Suppose we need the mean nearest-neighbour distance of CuSe2 (Pnnm) to be 2.3931 Å, to within 0.0010 Å. At which thickness of a film with (100) faces does that happen? Calculations with PBE in VASP can tell us. For this question, the allowed settings are 5.1, 7.6, 10.1 and 12.7 Å. A run at any other setting is not possible.

To begin, a run at 5.1 Å yields 2.3800 Å. At this point the search has one direction open: the first run used an end setting and its value was too low. So 10.1 Å is next, and it gives 2.4075 Å. The runs at 5.1 Å and 10.1 Å enclose the target, so we try 7.6 Å between them. The result is 2.3935 Å. This result is close enough to the target of 2.3931 Å, and the search stops here after three runs.

To keep track of what we did, the next table gathers each run in the order it was made.

```
thickness (Å)	mean nearest-neighbour distance (Å)
5.1	2.3800
10.1	2.4075
7.6	2.3935
```